Using PBE as run in FLEUR, calculations are performed for PbTiO3 (P4mm) at several values of the biaxial strain in the (100) plane until its minimum direct gap lies within 0.01 eV of 2.39 eV. The crystal structures were not relaxed with the method used for the properties but, in a preceding step, with PBEsol. Runs can be carried out only at 0, +1.2, +2.4 and +3.6 %, so the answer has to be found among these settings.

At 0 %, the first run gives a value of 2.23 eV.
The search began at one of the two extreme settings, and the value obtained there was too low. This leaves only the settings on a single side as options, and +2.4 % was run next. It gave 2.39 eV.
This result lies close enough to the target, so no further runs are needed.